Finding a crystal with a given surface energy among films that contain tin

Exercise: which of 10 films that contain tin has a surface energy of 0.824 J/m², within 0.030 J/m²? The surface energy is calculated with SevenNet-l3i5 in SevenNet, one candidate at a time.

The table lists the mean nearest-neighbour distance for each candidate. These values come from earlier calculations.

| candidate | crystal structure | film | mean nearest-neighbour distance (Å) |
|---|---|---|---|
| ZnCdNiSn(11-20) | P3m1 | 4.2 Å | 2.5249 |
| Ni3Sn4(110) | C2/m | 11.6 Å | 2.5786 |
| TiFe2Sn(110) | Heusler | 6.3 Å | 2.5086 |
| SnSb(001) | rock salt | 6.1 Å | 2.9332 |
| HfSnO4(010) | P2_1/c | 7.2 Å | 2.0245 |
| SnSe(110) | rock salt | 6.3 Å | 2.9167 |
| LiAuSn(11-20) | P6_3/mmc | 7.1 Å | 2.7777 |
| CuSnO2(100) | P4/nmm | 5.7 Å | 2.0524 |
| ScAuSn(110) | half-Heusler | 6.9 Å | 2.7820 |
| SnO2(001) | Fd-3m | 6.7 Å | 2.0898 |

Earlier results for films that contain tin show that those with a larger mean nearest-neighbour distance mostly have a lower surface energy. We use this to choose the next candidate.

The first candidate is TiFe2Sn(110). Its surface energy comes out as 1.287 J/m². The value is above the target. The next candidate should have a larger mean nearest-neighbour distance. We take SnSb(001), whose mean nearest-neighbour distance is 2.9332 Å. The result is 0.120 J/m². By a linear estimate, the target needs a mean nearest-neighbour distance of about 2.6771 Å. The nearest crystal left is Ni3Sn4(110), with 2.5786 Å. Its value is 0.830 J/m². This is the crystal sought. We found it after three runs.